### Search for the pressure that gives AlN (wurtzite) a target density

The question is at which pressure the density of AlN (wurtzite) reaches 3.16 g/cm³, within 0.01 g/cm³. Calculations with PBE in the unnamed plane-wave code answer it. No runs can be made at settings other than -2, -1, 0, 0.9, 2.1, 4.5, 9, 15, 22.5 and 30 GPa.

At 2.1 GPa, the first run gives 3.23 g/cm³. The current value is too high. It is known that pressure raises the density. The next setting is chosen on that basis. The run uses 0.9 GPa. It gives 3.21 g/cm³. By a straight line through the last two points, the target lies near -2.10 GPa. -2 GPa is the nearest setting available. It yields 3.16 g/cm³. With 3.16 g/cm³, the run at -2 GPa matches the target of 3.16 g/cm³. No further runs are needed.